## Search over pressure for the density of Bi (P4/nmm)

Search over pressure for Bi (P4/nmm). Target density: 10.093 g/cm³ ± 0.030 g/cm³. Method MACE-MPA-0, program MACE. Runs are possible only at 0, 0.5, 1, 1.5 and 2 GPa.

First run at 1 GPa gives 10.232 g/cm³. As pressure raises the density, a value that is too high calls for a step toward 0.5 GPa. That run gives 10.099 g/cm³. That meets the target of 10.093 g/cm³ within tolerance. Search closed after two runs.